Goal: find, among 9 crystals of space group P4/mmm that contain lead, a crystal with a heat capacity at 300 K of 25.12 J/(K·mol of atoms), within 0.04 J/(K·mol of atoms). We run PET-OMAD-S in UPET on one candidate at a time.

From earlier calculations we already know the volume per atom for every candidate. The table lists them.

```
candidate  volume per atom (Å³)
LaSn2Pb                  27.594
Mg4SiPb                  23.647
SrPbF4                   16.520
LaSnPb2                  28.556
Mg4GePb                  23.902
CaPb                     28.647
CaPbS2                   24.240
YPbS2                    23.042
LaPbS2                   25.123
```

Looking at earlier results for crystals of space group P4/mmm that contain lead, we see that a larger volume per atom usually comes with a higher heat capacity at 300 K. That tells us where to look. We begin with LaSnPb2 and get a heat capacity at 300 K of 25.86 J/(K·mol of atoms). Too high. Next is CaPbS2, whose volume per atom is smaller at 24.240 Å³, and it gives 24.39 J/(K·mol of atoms). From a straight line through the last two results, the target sits at about 26.383 Å³ in volume per atom. Nearest of the remaining candidates is LaSn2Pb (27.594 Å³), which gives 25.14 J/(K·mol of atoms). So this is the crystal we were looking for.